VASP 6.6.1 calculations with PBEsol guide the search. The target is an in-plane stress of 3.914 GPa for HfTiSi4 (F222), within 0.800 GPa. We vary the biaxial strain in the (001) plane. Only a fixed set of settings is available: -2.4, -1.2, +1.2 and +2.4 %.

We start at -1.2 %. The result is -4.441 GPa. Here more stretching needs more tensile stress. Our result is too low, so +1.2 % is the sensible next step. It yields 3.736 GPa. This meets the target of 3.914 GPa. The search ends.